Target: a minimum direct gap of 6.88 eV for MgF2 (rutile), within 0.02 eV, reached by adjusting the biaxial strain in the (110) plane. Each run is a PBEsol calculation in the unnamed plane-wave code. The available settings are limited to 0, +1, +2 and +3 %.

The search begins at +1 %, which gives 6.78 eV.

This lies below the target. For a second point, the run at +3 % gives 6.55 eV.

The last two runs, joined by a straight line, point to about +0.1 %. At 0 %, the nearest available, 6.89 eV is obtained.

The target is reached within the tolerance, and the search is stopped.